### Tuning the density of Pt2Si (I4/mmm) by biaxial strain in the (001) plane

At which biaxial strain in the (001) plane does the density of Pt2Si (I4/mmm) come to 15.036 g/cm³, within 0.010 g/cm³? I settle this with PBEsol calculations in VASP. My calculations are restricted to the settings -1, -0.5, 0, +0.5 and +1 %, so I cannot evaluate any value in between.

I start at 0 %. The result is 15.132 g/cm³.

The last run left the value too high. Given that stretching a crystal usually lowers its density, the next setting should be +1 %. With it I get 15.036 g/cm³.

This is close enough to 15.036 g/cm³, so no further run is needed.